**Finding the biaxial strain in the (001) plane that gives ZrHfN2 (P4/mmm) the wanted Fermi velocity**

We seek the biaxial strain in the (001) plane at which ZrHfN2 (P4/mmm) attains a Fermi velocity of 10.12 ×10⁵ m/s to within 0.01 ×10⁵ m/s, determining it through PBEsol calculations in Quantum ESPRESSO. Because runs can be performed only at -0.8, 0, +0.8 and +1.6 %, the discussion that follows is confined to these settings.

The opening run is made at -0.8 % and returns 10.19 ×10⁵ m/s. A value that is too high at the very end of the range leaves only the settings on one side to be tried, and the search accordingly moved to +0.8 %, where the result was 10.02 ×10⁵ m/s.

Drawing a straight line through the last two points suggests roughly -0.14 %, so the run is made at the nearest setting, 0 %, which yields 10.12 ×10⁵ m/s. As this result falls within the tolerance around the target of 10.12 ×10⁵ m/s, the search stopped at this point.